We calculate the mean nearest-neighbour distance of Co (fcc) with PBEsol in the unnamed code at several values of the thickness of a film with (001) faces, and stop when it reaches 2.4204 Å within 0.0020 Å. We restrict the search to 3.5, 8.7, 13.9 and 19.1 Å, since the setup allows runs at these settings only.

The first result is 2.4307 Å, at 19.1 Å. At the outermost setting the first run gives a value that is too high. The remaining candidates all lie on one side, and the next run, with 8.7 Å, gives 2.4175 Å.

The next run, at 13.9 Å, lies between 8.7 Å and 19.1 Å, whose results enclose the target. It gives 2.4216 Å. The value is close enough to 2.4204 Å, so no further runs follow.

All runs so far appear in the following table in the order in which they were made.

| thickness (Å) | mean nearest-neighbour distance (Å) |
|---|---|
| 19.1 | 2.4307 |
| 8.7 | 2.4175 |
| 13.9 | 2.4216 |